### Searching over the share of Cl replaced by H for a target band gap in KNaCl2 (P4/mmm)

We wish to determine the share of Cl replaced by H that brings the band gap of KNaCl2 (P4/mmm) to 3.781 eV, to within 0.090 eV. The calculations are made in FLEUR with PBE. These calculations start from crystal structures that had been relaxed with PBEsol. The available settings are limited to 0, 25, 50, 75 and 100 %, and the answer must be sought among these.

Our starting point is 0 %, which gives 4.847 eV. Since the first run sat at the edge of the available settings and its value was too high, the remaining settings all lie on one side. Of these, 50 % is tried next and gives 3.756 eV. The result meets the target of 3.781 eV within the tolerance, and no further runs are needed. Interpolation between the runs places the exact value of 3.781 eV at about 48.9 %.